For MoTeSe (P-6m2), the question is which biaxial strain in the (0001) plane gives a density of 7.943 g/cm³ within 0.010 g/cm³. It is answered with PBE+D3(BJ) calculations, run in VASP. Only the settings -2.25, -1.5, -0.75 and 0 % are available for runs.

The first run, at -1.5 %, gives 7.856 g/cm³.

It is known that stretching a crystal usually lowers its density. As the value obtained so far is too low, the search moves to -2.25 %, and the result there is 7.950 g/cm³. This is close enough to the target to fall within the tolerance, and the search finishes with two runs.